Question: which of 8 crystals of space group R-3m that contain palladium has a transverse speed of sound of 2.6 km/s, within 0.1 km/s? We calculate the transverse speed of sound with MACE-MPA-0 in MACE 0.3.16, one candidate at a time. Earlier calculations give the volume per atom for each candidate, as follows.

```
candidate	volume per atom (Å³)
Hf2Al3Pd	17.2
PdPt3	15.6
CsPd2O3	19.4
Co3Pd	12.2
Co2NiPd	12.3
Co4Ag3Pd	14.3
FePd4	14.9
FePd	14.1
```

The choice is guided by earlier results for crystals of space group R-3m that contain palladium, in which a larger volume per atom mostly meant a lower transverse speed of sound.

1. We start with Co4Ag3Pd, which gives 2.4 km/s.
2. Since that is too low, we pick a crystal with a smaller volume per atom, namely FePd at 14.1 Å³. It gives 2.6 km/s.

This crystal meets the condition, and the search ends here.